Out of 14 crystals of three elements, which one has a minimum direct gap of 2.347 eV within 0.100 eV? Candidates are calculated one at a time with HSE06 in VASP to answer this. The crystal structures were relaxed beforehand with rev-vdW-DF2.

Each candidate comes with a known mean atomic mass, listed here.

| candidate | mean atomic mass (u) |
|---|---|
| GeSiO3 (R-3) | 29.74 |
| ZnHgSe2 (P-3m1) | 105.98 |
| Sn2AsBr (Pmn2_1) | 98.06 |
| GeSnS3 (P2_1/c) | 57.50 |
| AlB2N3 (P6_3/mmc) | 15.10 |
| W3MoSe8 (Pmm2) | 106.60 |
| Sn8Se7S (Pm) | 95.91 |
| GeBi2Te4 (R3m) | 143.00 |
| MnPSe3 (R-3) | 64.56 |
| MnPSe3 (C2/m) | 64.56 |
| InBN2 (P3m1) | 38.41 |
| TlAuI4 (P2_1/c) | 151.49 |
| SnPbO2 (Cm) | 89.48 |
| Sr2Bi2Se5 (P-3m1) | 109.78 |

Since earlier results for crystals of three elements show that a higher mean atomic mass mostly comes with a smaller minimum direct gap, that relation is used to decide which candidate to try. The search begins with MnPSe3 (R-3), for which the minimum direct gap is 2.200 eV. That is too low, so the next candidate should have a mean atomic mass that is lower: GeSnS3, with 57.50 u. It gives 2.403 eV. This is the crystal we were looking for, so the search stops here.